This search concerns Ti2AlC (P6_3/mmc). We want the biaxial strain in the (0001) plane at which its electron mean free path at 300 K is 15.21 nm, within 0.07 nm. All runs use PBEsol in the unnamed plane-wave code. Pick the setting from this list: -1.5, 0, +1.5 and +3 %. Other values cannot be run.

At −1.5 %, the first run gives 15.85 nm.

The first setting was at the edge of the range. Its result is too high. The remaining settings all lie on one side of it. Next comes 0 %, which gives 15.83 nm.

Right direction, too small a step. We continue to +1.5 %. The result is 15.25 nm.

This is within the tolerance, so the search ends.